# Searching among films that contain bismuth for a chosen work function

Here we search among 10 films that contain bismuth for a crystal with a work function of 4.43 eV, give or take 0.03 eV. Each candidate is calculated separately with PBE in VASP 6.6.1.

Earlier calculations have already provided the mean nearest-neighbour distance for every candidate, as shown in the table below.

```json
[
  {"candidate": "In5Bi3As2(100)", "crystal structure": "–", "film": "12 Å, As at the surface", "mean nearest-neighbour distance (Å)": 2.91},
  {"candidate": "ZnBi2O6(001)", "crystal structure": "P4_2/mnm", "film": "14.9 Å", "mean nearest-neighbour distance (Å)": 2.09},
  {"candidate": "GeBi2Te2S2(10-11)", "crystal structure": "R-3m", "film": "3.5 Å", "mean nearest-neighbour distance (Å)": 2.66},
  {"candidate": "NaBi(110)", "crystal structure": "P4/mmm", "film": "7.3 Å", "mean nearest-neighbour distance (Å)": 3.41},
  {"candidate": "ZrInCuBi(100)", "crystal structure": "P4/nmm", "film": "4.2 Å", "mean nearest-neighbour distance (Å)": 2.76},
  {"candidate": "Ni3Bi4(001)", "crystal structure": "C2/m", "film": "5.5 Å", "mean nearest-neighbour distance (Å)": 2.66},
  {"candidate": "AgBiS2(11-20)", "crystal structure": "R-3m", "film": "6.1 Å", "mean nearest-neighbour distance (Å)": 2.69},
  {"candidate": "GaBi(110)", "crystal structure": "zinc blende", "film": "11.4 Å", "mean nearest-neighbour distance (Å)": 2.78},
  {"candidate": "LuBi(001)", "crystal structure": "rock salt", "film": "15.6 Å", "mean nearest-neighbour distance (Å)": 3.07},
  {"candidate": "NiPdBiSb(11-20)", "crystal structure": "P3m1", "film": "6.2 Å", "mean nearest-neighbour distance (Å)": 2.61}
]
```

A helpful pattern comes from earlier results for films that contain bismuth: when the mean nearest-neighbour distance is larger, the work function is mostly smaller. We use this to decide where to look.

1. For Ni3Bi4(001), the first candidate, the result is 3.88 eV.
2. To bring the value up toward the target, we pick a crystal with a smaller mean nearest-neighbour distance, namely NiPdBiSb(11-20) with 2.61 Å. It yields 4.44 eV.

This crystal therefore meets the target of 4.43 eV within the tolerance, and the search stops after two runs.